The question is which biaxial strain in the (010) plane brings the in-plane stress of ZrWBi2O8 (C2) to 3.11 GPa within 0.70 GPa. It is answered by runs with PBEsol in VASP. The available settings are limited to -2.4, -1.2, +1.2 and +2.4 %.

The first run, at +2.4 %, gives 6.17 GPa.

So far the value is too high. It is known that more stretching needs more tensile stress. This points to +1.2 % as the next setting. The result is 3.21 GPa.

The result is close enough to the target. No further runs are needed.